Picking one of the crystals of three elements by its mean nearest-neighbour distance

Our task is to find a crystal. It should have a mean nearest-neighbour distance of 2.422 Å, within 0.030 Å. The candidates are 11 crystals of three elements, and we calculate them one by one with vdW-DF-cx in Quantum ESPRESSO. The table below lists the mean atomic mass of every candidate. These values are already known.

```
candidate  structure  mean atomic mass (u)
RuWN2           P3m1                 78.23
PbZrO3          Amm2                 69.28
Nb2GeC      P6_3/mmc                 67.61
MgZnSe2         R-3m                 61.91
HgCdTe2         P3m1                142.05
Hf2SiGe         Pmmm                114.42
MgCdAg2      Heusler                 88.11
PbTiO3          P4mm                 60.61
Hf3TiN4        Pm-3m                 79.92
YNi2Si2       I4/mmm                 52.49
Al4PN3          Amm2                 22.62
```

Earlier work on crystals of three elements gives us a hint. If the mean atomic mass is higher, the mean nearest-neighbour distance is mostly larger as well. We follow this hint when choosing. First we calculate MgCdAg2. The result is 2.859 Å. The value lies above the target. The next candidate should have a lower mean atomic mass. YNi2Si2 has 52.49 u, and it gives 2.433 Å. That is a match. The crystal meets the target of 2.422 Å, and the search ends after two runs.